The aim of this search is to find which of 13 crystals of space group P-6m2 that contain tungsten has a formation energy of -0.199 eV/atom, within 0.030 eV/atom. The formation energy is calculated with PBEsol in GPAW for one candidate at a time. For each candidate, the volume per atom is already known from earlier calculations. These values are listed below.

| candidate | volume per atom (Å³) |
|---|---|
| WMoB4 | 9.0 |
| TiWN2 | 9.6 |
| W2MoN3 | 10.0 |
| TaWMo2As4 | 20.2 |
| TaW2CN2 | 10.3 |
| VW4C5 | 10.1 |
| Co6WMo | 11.2 |
| AlGaW4C2 | 13.1 |
| Ru6WMo | 13.8 |
| W3Mo2N5 | 10.0 |
| NbWMoC3 | 10.5 |
| W2MoC3 | 10.2 |
| TaCo6W | 11.4 |

Earlier results suggest a useful rule for crystals of space group P-6m2 that contain tungsten: where the volume per atom is larger, the formation energy is mostly higher as well. The search followed this rule in choosing candidates. For TaW2CN2, the first candidate, the formation energy is -0.681 eV/atom. With the result too low, Ru6WMo is chosen next for its larger volume per atom of 13.8 Å³. It gives -0.061 eV/atom. The last two results define a straight line that reaches the target at a volume per atom of about 13.0 Å³. Of the candidates not yet calculated, AlGaW4C2 (13.1 Å³) is closest, and its result is -0.006 eV/atom. Against the rule of thumb, AlGaW4C2 lies further from the target than the previous candidate. Evidently the volume per atom is not all that counts, and further candidates are considered. With the result too high, TaCo6W is chosen next for its smaller volume per atom of 11.4 Å³. It gives -0.206 eV/atom. The result agrees with the target of -0.199 eV/atom within the tolerance, and the search among the crystals ends here.